In this exercise, we search 14 crystals of space group P-3m1 for one with a maximum zone-centre phonon frequency without LO shift of 629.6 cm⁻¹, to within 20.0 cm⁻¹. Each candidate is calculated separately with PBEsol in VASP. The following table shows the bulk modulus for all candidates, known from earlier calculations.

| candidate | bulk modulus (GPa) |
|---|---|
| ZrTaN2 | 289.7 |
| WMoC2 | 382.1 |
| Ni2Pd | 212.1 |
| SrCa2Se3 | 49.6 |
| BaSr2Ti3O9 | 183.1 |
| Ca3Sb2 | 36.1 |
| Ir3Si2 | 269.3 |
| Ge3Se2S | 68.2 |
| TaNbC2 | 302.5 |
| Hf2TiC2N | 264.1 |
| SrZn2P2 | 70.9 |
| Sc3C2I | 102.5 |
| Ba2SnS3 | 50.9 |
| La2SO2 | 107.9 |

Earlier results for crystals of space group P-3m1 show that those with a higher bulk modulus mostly have a higher maximum zone-centre phonon frequency without LO shift. We use this to guide the choice.

Our first run is for Sc3C2I, which gives 576.8 cm⁻¹.

We need a higher result, which points to a higher bulk modulus. La2SO2, with 107.9 GPa, gives 403.7 cm⁻¹.

This goes against the rule of thumb: La2SO2 takes us further from the target. Clearly the bulk modulus is not the only factor, and the search goes on. Since we are below the target, we move to a higher bulk modulus and try Ni2Pd, with a bulk modulus of 212.1 GPa. This gives 273.8 cm⁻¹.

The result for Ni2Pd is further off, although the rule of thumb said otherwise. This shows that the bulk modulus does not tell the whole story. We go on. We need a higher result, which points to a higher bulk modulus. TaNbC2, with 302.5 GPa, gives 621.9 cm⁻¹.

That is close enough to the target of 629.6 cm⁻¹, so the search ends with this crystal after four runs.